Matching a target band gap within crystals of four elements

I looked for a crystal among 9 crystals of four elements whose band gap is 2.953 eV, allowing 0.100 eV either way, using RPBE in VASP on one candidate at a time.

The mean nearest-neighbour distance of each candidate is known from earlier calculations:

| candidate | mean nearest-neighbour distance (Å) |
|---|---|
| Ta3Nb2VN6 (P3) | 2.07 |
| CsPbIF2 (Pmmm) | 2.90 |
| LaLuAl2O6 (R32) | 2.01 |
| Al2GaInSb4 (P-4m2) | 2.75 |
| YScAl2O6 (I-42m) | 1.97 |
| Hf3Ti3Al2Au (Amm2) | 2.80 |
| ScFe2BiO6 (R3) | 2.03 |
| Cs2TaBiS6 (Fm-3m) | 2.75 |
| Hf3Ti3Al2Pt (Amm2) | 2.77 |

Among crystals of four elements, a larger mean nearest-neighbour distance has mostly gone with a smaller band gap in earlier results, so I let that guide which candidate to try.

The first run, on ScFe2BiO6, gives 1.009 eV. That is too low, so I take a crystal with a smaller mean nearest-neighbour distance: YScAl2O6, with 1.97 Å. It gives 3.051 eV. This is the crystal I was looking for.